This problem asks for the biaxial strain in the (0001) plane that brings the in-plane stress of MgZnO2 (P3m1) to 1.109 GPa, within 0.100 GPa. Each run is a rigid-ion Morse calculation in LAMMPS 22 Jul 2025. Runs are possible at -1, -0.5, +0.5 and +1 %, and at no intermediate or other setting.

At -0.5 %, the first calculation yields -0.799 GPa. With the value too low, the choice of the next setting follows from physics: more stretching needs more tensile stress. The run at +0.5 % gives 0.719 GPa. The last step was in the right direction but not large enough, and the next run, at +1 %, gives 1.327 GPa. The target of 1.109 GPa lies between the results for +0.5 % and +1 %, which are neighbouring settings, but neither result is within the tolerance. The closer of the two is +1 %, with 1.327 GPa. A straight line between the two results reaches the target at about +0.82 %.